This section determines the biaxial strain in its plane that brings the band gap of SnSe (single layer) to 1.100 eV within 0.020 eV. The calculations use PW91 in GPAW. The setting must come from the list -2, -1, 0, +1 and +2 %, as these are the only values at which a run is possible.

We begin at 0 % and obtain 0.981 eV. We are below the target but cannot yet tell which way to move, so we calculate at -2 % as well. This gives 0.686 eV. The last two runs, joined by a straight line, point to roughly +0.8 %. We choose +1 %, the nearest available setting, and find 1.090 eV. This lies within the tolerance, and the search ends after three runs.